At which biaxial strain in the (110) plane does SiGe (zinc blende) have a density of 3.580 g/cm³? Tolerance 0.010 g/cm³. Runs use PBE in CP2K 2026.2. The available settings are 0, +1.2, +2.4 and +3.6 %. Nothing in between can be run.

First run at +2.4 %: 3.650 g/cm³. Value too high at this point. Stretching a crystal usually lowers its density, so we try +3.6 % next. The run gives 3.579 g/cm³. That is within the tolerance. We stop here.